We looked for the strain along [1-100] under uniaxial stress at which the band gap of Al2O3 (R-3c) comes to 7.145 eV, allowing a tolerance of 0.020 eV. Each run used r2SCAN in VASP. Calculations are available only at the following settings: -1.6, -0.8, 0, +0.8 and +1.6 %.

The first run, at 0 %, gives 7.183 eV.

The value is above the target. With only one point the direction is not yet known, so we tried -0.8 % next and got 7.247 eV.

From the last two runs, a linear estimate places the target at about +0.48 %. At +0.8 %, the closest available setting, the result is 7.090 eV.

Here the available settings are simply too coarse. The target of 7.145 eV falls between neighbouring settings 0 % and +0.8 %, and neither result is within the tolerance. Interpolating in a straight line gives about +0.33 %. The closest actual result is 7.183 eV, for 0 %.